Calculations with PBE, run in VASP, were set up to find the biaxial strain in the (001) plane at which the maximum zone-centre phonon frequency without LO shift of Mg4Te3S (P-4m2) reached 301.01 cm⁻¹, give or take 0.70 cm⁻¹. Only a fixed set of settings was available for the simulations: -0.75, 0, +0.75 and +1.5 %.

Starting at 0 %, the calculation returned 305.90 cm⁻¹.

That was too high, and a single run could not show which way to go, so a second run followed at +0.75 %. It gave 301.32 cm⁻¹.

That was close enough to 301.01 cm⁻¹, and the search ended after two runs.